We calculate the band gap of ScAl2GaO6 (R3) with PBE in VASP at several values of the biaxial strain in the (0001) plane until it equals 3.2 eV within 0.1 eV. Runs can be made at 0, +1.5, +3 and +4.5 % only.

The first run, at 0 %, gives 4.2 eV. With the extreme setting the value is too high, which leaves settings on one side only. +3 % comes next and gives 3.5 eV. The last two runs, joined by a straight line, point to about +4.3 %. At +4.5 %, the closest available, the result is 3.2 eV. The target of 3.2 eV is met within the tolerance, and the search stops here.

The table lists every run above in order of execution.

```
strain (%)  band gap (eV)
0                     4.2
3                     3.5
4.5                   3.2
```